We set out to find which strain along [100] under uniaxial stress gives PdPtSn8 (C222) a volume per atom of 23.68 Å³, within 0.02 Å³, by calculating with PBEsol in VASP. The calculations can only be run at a fixed set of settings, however: -1.5, 0, +1.5 and +3 %.

We begin at −1.5 %, which yields 23.42 Å³.

At this point the value is too low. It is well established that stretching a crystal usually gives it more volume, so +1.5 % is the sensible next step. It gives 23.67 Å³. The result is within the tolerance, so the search finishes after two runs.